We want the biaxial strain in the (0001) plane that brings the mean nearest-neighbour distance of TaNbMn2Ru4 (R-3m) to 2.64 Å, allowing 0.01 Å either way. Calculations with MACE-MPA-0 in MACE settle this. The workflow supports runs at -3, -2, -1 and 0 % and at no other settings.

We start at -3 %, which gives 2.62 Å.

So far the result is too low. We know that stretching a crystal usually moves its atoms apart, and that points the search toward -1 %. The run with -1 % gave 2.67 Å.

Following a straight line through the last two runs, the target falls at about -2.2 %. So the next run is at -2 %, the nearest available setting, giving 2.64 Å.

With that, the result is within the tolerance and the search is done.